The maximum zone-centre phonon frequency without LO shift of CuPt (P4/mmm) as a function of the pressure

We look for the pressure that brings the maximum zone-centre phonon frequency without LO shift of CuPt (P4/mmm) to 268.50 cm⁻¹, with a tolerance of 1.00 cm⁻¹. The calculations use PBEsol as implemented in VASP 6.6.1. The choice is restricted to the settings 0, 3, 6, 9 and 12 GPa, since runs are possible at these values only.

A first calculation at 0 GPa yields 239.54 cm⁻¹. With the first run already at an end of the range and its value too low, there was just one direction left to go. Moving that way to 6 GPa gave 254.50 cm⁻¹. A straight line through the last two runs reaches the target at about 11.6 GPa. The nearest available setting is 12 GPa, which gives 268.06 cm⁻¹. This is close enough to the target of 268.50 cm⁻¹, within the tolerance, and the search ends after three runs.